Using rev-vdW-DF2 in CP2K, we searched for the biaxial strain in the (001) plane at which NaInO (P4/mmm) has a Fermi velocity of 5.381 ×10⁵ m/s, within 0.020 ×10⁵ m/s. Only -1, 0, +1 and +2 % are available as settings for the runs.

At -1 %, the result is 5.703 ×10⁵ m/s. The result of the first run was too high. That run used a setting at the end of the range, so only one side was left to search. With +1 %, the value was 5.461 ×10⁵ m/s. A straight line through the last two runs points to about +1.7 %. The run at +2 %, the nearest setting, gives 5.367 ×10⁵ m/s. This lies within the tolerance, which ends the search after three runs.